## ZnCd3Se2S2 (R3m) with the thickness of a film with (11-20) faces varied to match a required band gap

Task: find the thickness of a film with (11-20) faces that gave ZnCd3Se2S2 (R3m) a band gap of 1.63 eV, to within 0.03 eV. The calculations were done with PBEsol in VASP 6.6.1. Calculations were limited to the settings 4.1, 6.2, 8.2 and 10.3 Å.

The search started with a run at 10.3 Å, which gave 1.48 eV. With the first run at the end of the available range and its result too low, every remaining candidate lay on one side. We took 8.2 Å next and obtained 1.63 eV. With the result inside the tolerance around the target of 1.63 eV, the search finished after two runs.